# SiGe (R-3m): thickness of a hydrogen-capped film with (10-10) faces needed for a given electron affinity

The thickness of a hydrogen-capped film with (10-10) faces is sought at which the electron affinity of SiGe (R-3m) comes to 3.081 eV, to within 0.020 eV. Runs use PBE with the unnamed plane-wave code. The entries for this crystal cover 3.4, 4.6, 5.7 and 6.9 Å and no other settings.

The search begins at 3.4 Å with a result of 2.961 eV. Because the first run, at the end of the range, gave too low a value, all remaining candidates lie on one side. The next is 5.7 Å, with a result of 3.333 eV. The target lies between the results at 3.4 Å and 5.7 Å, so 4.6 Å is next. It gives 3.077 eV. This value is close enough to 3.081 eV, so no further runs are needed. Total: three runs.